Finding the biaxial strain in the (010) plane that gives Co2PdPtO4 (C2/m) a chosen density

Calculations with LDA in Quantum ESPRESSO are used to find out at which biaxial strain in the (010) plane the density of Co2PdPtO4 (C2/m) equals 9.993 g/cm³, within 0.020 g/cm³. Only the following settings are available for runs: -2, -1, 0, +1 and +2 %.

We begin at 0 % and obtain 10.241 g/cm³. The value so far is too high. Since stretching a crystal usually lowers its density, the next setting should be +2 %. The run at +2 % gives 10.005 g/cm³. Since this is within the tolerance, the search is finished after two runs.